**How to set the thickness of a film with (111) faces so that CdF2 (fluorite) reaches a chosen band gap**

The question is at which thickness of a film with (111) faces the band gap of CdF2 (fluorite) reaches 3.077 eV, within 0.009 eV. I answered it with PBEsol calculations in Quantum ESPRESSO. The choice is limited to 6.2, 9.3, 12.5 and 15.6 Å, so any answer has to be one of those.

The first run, at 6.2 Å, gives 3.206 eV.

Too high on the first try, and that try was already at one end of the range. So the remaining candidates all lie on one side, and the next run uses 12.5 Å, giving 3.071 eV.

That meets the target within the tolerance, and the search ends here.